The question here is which biaxial strain in the (010) plane gives Mg2InAu (Pmm2) a mean nearest-neighbour distance of 2.9376 Å, within 0.0006 Å. It is answered by a series of PET-OMat-S calculations in UPET. Calculations are available only at the settings -2, -1, 0, +1 and +2 %.

Starting at 0 %, the calculation produces 2.9275 Å. This is too low. A single run does not show which way the setting should move, so a second run is made at +2 %. It gives 2.9257 Å. Because the last step increased the distance to the target, the direction is reversed, and the run at -1 % gives 2.9313 Å. A further step in the same direction is needed, as the target was not yet reached. At -2 %, the result is 2.9379 Å. That result is within the tolerance, and the search is complete after four runs. Exactly 2.9376 Å would correspond, by interpolation between the runs, to about -1.95 %.